A prescribed formation energy for Hf3N2O3 (Cmcm) and the share of Hf replaced by Ge required to reach it

It is asked at which share of Hf replaced by Ge the formation energy of Hf3N2O3 (Cmcm) reaches -2.88 eV/atom, within 0.10 eV/atom. The question is answered by calculations with MACE-MPA-0+D3(BJ) in MACE 0.3.16. The settings open to calculation are restricted to 0, 33.3, 50, 83.3 and 100 %.

The first run, at 33.3 %, gives -2.19 eV/atom.

Because the value is too high and the direction of the required change is not yet known, a second calculation is performed at 50 %. The result is -1.84 eV/atom.

A straight line through the last two runs reaches the target at about 0 %. The nearest available setting is 0 %, which gives -2.93 eV/atom.

The deviation from the target of -2.88 eV/atom is within the tolerance, so the search stops here, after three runs in all.